# On the pressure needed for a given lattice parameter a in Co2RuSi6 (Immm)

Calculations with PBEsol in the unnamed plane-wave code are used to find at which pressure the lattice parameter a of Co2RuSi6 (Immm) comes to 3.7188 Å, within 0.0030 Å. Runs could be performed at 0, 2.5, 5, 7.5 and 10 GPa and at no other settings.

A first calculation at 0 GPa gives 3.7794 Å. Here the value was too high, and pressure usually shortens the lattice parameters. The next setting chosen on that basis was 5 GPa, giving 3.7460 Å. On a straight line through the two latest results, the target falls at about 9.1 GPa, and the run at 10 GPa, the nearest available setting, gives 3.7174 Å. The result falls within the tolerance, which concluded the search.